### Screening crystals of space group P3m1 for a chosen minimum direct gap

We search 12 crystals of space group P3m1 for a minimum direct gap of 4.85 eV, within 0.08 eV, calculating one candidate after another with PBE in GPAW. For each candidate, the volume per atom is already known from earlier calculations, as listed here.

| candidate | volume per atom (Å³) |
|---|---|
| AlIn2P3 | 24.4 |
| AlGaSbP | 25.2 |
| ZrHfGeO6 | 10.5 |
| MgPb2SeS2 | 24.9 |
| Na3Li3Bi2 | 26.5 |
| Zn6TeSe2S3 | 22.7 |
| ZnCdHgS3 | 24.3 |
| AlB3N4 | 7.1 |
| B4Sb2AsP | 15.5 |
| Al2GaSb2As | 28.1 |
| MgZnGeO3 | 13.6 |
| In6AsP5 | 26.8 |

Earlier results for crystals of space group P3m1 show that those with a larger volume per atom mostly have a smaller minimum direct gap. We use this to choose the next candidate.

For Zn6TeSe2S3, the first candidate, the minimum direct gap is 0.27 eV. Below the target, so a smaller volume per atom is next: AlB3N4 with 7.1 Å³. Result: 4.89 eV. This is the crystal we were after, found after two runs.